**Which of the crystals of four elements has the wanted elastic constant C13**

Which of these 9 crystals of four elements has an elastic constant C13 of 31 GPa, within 4 GPa? To find out, we calculate the elastic constant C13 candidate by candidate, with PBEsol in the unnamed plane-wave code. Before starting, it helps to recall the mean nearest-neighbour distance of the candidates, known from earlier calculations:

| candidate | structure | mean nearest-neighbour distance (Å) |
|---|---|---|
| ZrNbMoC2 | R3m | 2.1790 |
| HfTiPC | P4/mmm | 2.3400 |
| GaInCdTe4 | I-4 | 2.6872 |
| MgPb2SeS2 | P-3m1 | 2.8321 |
| MgCd5SeS5 | P31m | 2.5017 |
| Hg5Te2Se2S | R3m | 2.6669 |
| Zn5CdTe3Se3 | P3m1 | 2.5190 |
| MgCu3Se2S2 | P3m1 | 2.2814 |
| Cu2GeSnO6 | R3 | 1.9541 |

In earlier results for crystals of four elements, crystals whose mean nearest-neighbour distance is larger mostly have an elastic constant C13 that is lower. This gives us a reasonable order in which to try the candidates. We begin with MgCu3Se2S2, which gives 57 GPa. Since the value is too high, the next candidate should have a larger mean nearest-neighbour distance. We take MgCd5SeS5, with 2.5017 Å, which gives 43 GPa. The last two results give a linear estimate. The target should lie at a mean nearest-neighbour distance of about 2.6905 Å. Among those left, GaInCdTe4 is closest at 2.6872 Å. It yields 22 GPa. A linear estimate gives a mean nearest-neighbour distance of about 2.6077 Å. Among the remaining candidates, Hg5Te2Se2S comes closest at 2.6669 Å. It gives 33 GPa. The result lies within the tolerance, which makes this the crystal sought. No further candidates need to be checked.